This search asks which of 9 crystals that contain nitrogen reaches a density of 6.432 g/cm³, within 0.100 g/cm³. We use PET-OMat-S in UPET and calculate one candidate at a time. The table below gives the known mean atomic mass of each candidate.

```
candidate	structure	mean atomic mass (u)
Nb2CrN3	P-6m2	46.6
Al4GaBN6	Cm	22.7
Ti2CN	R3m	30.4
NbV2N3	P-62m	39.5
ScAlIn4N6	P3m1	51.3
LaY3N4	Pm-3m	57.7
Ge5SnN8	F-43m	42.4
ScAl3In2N6	Cm	36.6
TaAgN2	R-3m	79.2
```

For crystals that contain nitrogen, earlier results show that the mean atomic mass and the density mostly rise together, so that a higher mean atomic mass goes with a higher density. We used this trend to pick the next candidate.

The calculation for Al4GaBN6, the first candidate, gives 3.762 g/cm³. Since we are below the target, we look for a higher mean atomic mass. For Nb2CrN3 it is 46.6 u, and the result is 7.547 g/cm³. A linear estimate from the last two results points to a mean atomic mass of roughly 39.6 u. Among the crystals not yet calculated, NbV2N3 is nearest at 39.5 u, and we obtain 6.389 g/cm³. With this result the crystal meets the requirement, and the search stops.